Exercise: a search through crystals that contain oxygen for a chosen maximum zone-centre phonon frequency without LO shift

In this exercise, we search 12 crystals that contain oxygen for one with a maximum zone-centre phonon frequency without LO shift of 856 cm⁻¹, to within 20 cm⁻¹. Each candidate is calculated separately with r2SCAN in the unnamed plane-wave code.

The following table shows the mean nearest-neighbour distance for all candidates, known from earlier calculations.

```json
[
  {"candidate": "BaSrTi2O6", "structure": "Cm", "mean nearest-neighbour distance (Å)": 2.0475},
  {"candidate": "Sc2TiSnO7", "structure": "Cm", "mean nearest-neighbour distance (Å)": 1.9078},
  {"candidate": "Y2CdSiO6", "structure": "R-3", "mean nearest-neighbour distance (Å)": 1.9312},
  {"candidate": "ScGaO3", "structure": "R3c", "mean nearest-neighbour distance (Å)": 1.9568},
  {"candidate": "ZrSiO4", "structure": "Cmmm", "mean nearest-neighbour distance (Å)": 1.8477},
  {"candidate": "Sr2Sb2S3O2", "structure": "C2/m", "mean nearest-neighbour distance (Å)": 2.3260},
  {"candidate": "Sr2ZnWO6", "structure": "I4/m", "mean nearest-neighbour distance (Å)": 2.0692},
  {"candidate": "KTaO3", "structure": "cubic perovskite", "mean nearest-neighbour distance (Å)": 2.1578},
  {"candidate": "Li2CrO4", "structure": "Cmcm", "mean nearest-neighbour distance (Å)": 1.7444},
  {"candidate": "Ba2LaNbO6", "structure": "C2/m", "mean nearest-neighbour distance (Å)": 2.1810},
  {"candidate": "LaYO3", "structure": "P-3m1", "mean nearest-neighbour distance (Å)": 2.3490},
  {"candidate": "Ba3ZrSn2O9", "structure": "P-3m1", "mean nearest-neighbour distance (Å)": 2.2403}
]
```

Among crystals that contain oxygen, earlier results show the maximum zone-centre phonon frequency without LO shift mostly falling as the mean nearest-neighbour distance rises: a larger mean nearest-neighbour distance usually means a lower maximum zone-centre phonon frequency without LO shift. This guides the search. We start with Sc2TiSnO7. Its maximum zone-centre phonon frequency without LO shift is 942 cm⁻¹. The result is above the target. We therefore pick a crystal with a larger mean nearest-neighbour distance, Sr2ZnWO6 (2.0692 Å), and get 846 cm⁻¹. This lies within the tolerance of the target, so we have found our crystal.